Which of 10 films with (11-20) faces has an ionisation energy of 5.384 eV, within 0.050 eV? The ionisation energy is calculated for one candidate at a time with PBEsol in VASP.

Values of the band gap, known from earlier calculations, are listed for all candidates below.

| candidate | crystal structure | film | band gap (eV) |
|---|---|---|---|
| Al4GaSbAs4(11-20) | R3m | 4.1 Å | 1.7 |
| ZnCd2Te2Se(11-20) | P3m1 | 6.6 Å | 1.5 |
| InAlN2(11-20) | – | 8 Å, In at the surface | 1.0 |
| Ga2InSb3(11-20) | P3m1 | 8.8 Å | 0.6 |
| AlIn3N4(11-20) | P3m1 | 3.4 Å | 1.3 |
| ScGaN2(11-20) | R-3m | 4.7 Å | 0.2 |
| TaSiC2(11-20) | P3m1 | 8.0 Å | 0.0 |
| Cd2SnPb2S5(11-20) | R3m | 8.0 Å | 1.3 |
| InAuSb2(11-20) | P3m1 | 6.4 Å | 0.2 |
| Hg5Se4S(11-20) | R3m | 6.5 Å | 0.7 |

Among films with (11-20) faces, a larger band gap has in earlier results mostly gone together with a higher ionisation energy. The search makes use of this tendency.

ScGaN2(11-20) is calculated first. Its ionisation energy is 3.872 eV.

The value lies below the target. Moving to a larger band gap, the next choice is Al4GaSbAs4(11-20) (band gap: 1.7 eV), with the result 5.442 eV.

A linear estimate places the target at a band gap of about 1.6 eV. The closest remaining choice, ZnCd2Te2Se(11-20) with 1.5 eV, returns 5.351 eV.

With this result inside the tolerance, the crystal is identified and the search stops.